## A worked search through crystals of three elements for a given density

The task is to find which of 9 crystals of three elements has a density of 7.2 g/cm³, within 0.1 g/cm³. For this, the density of one candidate after another is calculated with PBE+D3(BJ), using GPAW.

The mean atomic mass of each candidate is already known and is listed in the following table.

```
candidate	mean atomic mass (u)
ZrHf2S6 (R-3)	71.17
K2Sn2O3 (R-3m)	51.94
BiSbTe3 (P2/m)	142.71
Ge2AsP (Cm)	62.79
MgGa2O4 (spinel)	32.54
Ga4Te3Se3 (Cm)	89.86
SiGeP2 (Cm)	40.67
ReSn3S8 (P-6m2)	66.57
NbBiCl8 (C2/m)	58.55
```

Among crystals of three elements, a higher mean atomic mass has mostly been found together with a higher density in earlier results. The search is guided by this rule. The search is started with MgGa2O4. Its density comes out as 5.0 g/cm³. The result lies below the target. For this reason Ga4Te3Se3 is taken next, as its mean atomic mass is higher (89.86 u). A value of 6.1 g/cm³ is obtained. The value is too low. The next candidate is therefore BiSbTe3, whose mean atomic mass of 142.71 u is higher, and 7.2 g/cm³ is found for it. This result lies within the tolerance, and the search among the crystals is stopped here after three runs.